In this example, runs with PBE in GPAW are made at different settings of pressure until the minimum direct gap of SrSnS3 (R3m) lies within 0.01 eV of 0.56 eV. The setting can take only the values 0, 1, 2 and 3 GPa, and each run uses one of these.

The first run, at 1 GPa, gives 0.58 eV. The value is too high. To learn which way it moves, a second run is made at 0 GPa, and the result is 0.52 eV. The search ends without a match. Between the neighbouring settings 0 GPa and 1 GPa the result passes the target of 0.56 eV, yet both results lie outside the tolerance. 1 GPa comes closest, at 0.58 eV. Linear interpolation puts the target at about 0.7 GPa.